Finding the biaxial strain in the (001) plane at which Ge (diamond) reaches a given volume per atom

We wish to determine the biaxial strain in the (001) plane for which Ge (diamond) has a volume per atom of 23.24 Å³, allowing a tolerance of 0.03 Å³. Each trial is a calculation with SCAN, carried out in VASP. Runs may be carried out at -1, -0.5, 0, +0.5 and +1 %, and at no other settings.

The first run, at −1 %, gives 22.66 Å³. As the value found so far is too low and stretching a crystal usually gives it more volume, the search continues with −0.5 %. The result at this setting is 22.81 Å³. Drawing a straight line through the two most recent points, we expect the target at roughly +0.93 %. The closest setting we can use is +1 %. It gives 23.24 Å³. This value is close enough to 23.24 Å³, and the search is complete after three runs.